The question is: what share of Co replaced by Zn brings the mean nearest-neighbour distance of CoBr2 (single layer) to 2.586 Å, to within 0.002 Å? The calculations use r2SCAN in VASP. Runs can be done at 0, 25, 50, 75 and 100 %, and at no other setting.

The first setting tried is 100 %, which gives 2.621 Å. The result of the first run, made at the edge of the range of settings, was above the target. This leaves settings on one side only. Of these, 50 % is run next, with the result 2.597 Å.

A straight line through the last two runs reaches the target at about 27 %. The nearest available setting is 25 %, and it gives 2.592 Å. The last step went the right way but not far enough. The next run is further on, at 0 %. It gives 2.587 Å. No further runs are needed, because this value is within the tolerance. In total, the search took four runs.